# Biaxial strain in the (0001) plane as a handle on the mean nearest-neighbour distance of Ge (P6_3/mmc)

The task is to find the biaxial strain in the (0001) plane that brings the mean nearest-neighbour distance of Ge (P6_3/mmc) to 2.440 Å, within 0.003 Å, using PBE in Quantum ESPRESSO 7.5. Our options for the calculation are -3, -2, -1 and 0 %. Any answer has to be one of these.

First we try 0 %, which gives 2.491 Å. We are too high at this point. The physics helps here: stretching a crystal usually moves its atoms apart. So we move to -1 %, and that gives 2.474 Å. If the change were linear, the target would be at about -3.0 %. Nearest to that is -3 %, and the run there gives 2.440 Å. Here the result is inside the tolerance, and the search is done after three runs.